Which of the crystals that contain indium has the wanted Young's modulus

Which of 12 crystals that contain indium has a Young's modulus of 172 GPa, within 10 GPa? To find out, the Young's modulus is calculated with MACE-MPA-0 in MACE for one candidate at a time. We begin from the formation energy of the candidates, taken from earlier calculations and given in the table that follows.

| candidate | structure | formation energy (eV/atom) |
|---|---|---|
| Ga3InB2P6 | C2 | −0.1944 |
| In4C3 | R-3m | 1.0412 |
| Sc2Ga3In3O12 | R3 | −2.2699 |
| In3BiAsP | Pm | −0.0993 |
| Al3GaIn6B2Sb12 | P1 | 0.0411 |
| InCu3Ag2Sn2 | Pm | 0.0734 |
| In2CdGeAs4 | I-42m | −0.1679 |
| Mg2InTlH6 | P4/mmm | 0.0347 |
| AlInPt6 | P4/mmm | −0.5369 |
| Sc2Al2InN5 | R-3m | −1.1307 |
| AlInB2N4 | P-4m2 | −0.5129 |
| AlIn2BO6 | R32 | −2.1403 |

The search is guided by a trend seen in earlier results for crystals that contain indium, namely that those with a higher formation energy mostly have a lower Young's modulus.

We begin with Sc2Al2InN5, whose Young's modulus comes out at 283 GPa. The result lies above the target, and we therefore turn to a crystal with a higher formation energy: Mg2InTlH6, whose formation energy is 0.0347 eV/atom. It gives 56 GPa. A straight line through the last two results puts the target at a formation energy of about −0.5608 eV/atom. Of the candidates left, AlInPt6 comes nearest, at −0.5369 eV/atom, and it gives 176 GPa. This value lies within the tolerance of the target, so this crystal is the one we were looking for.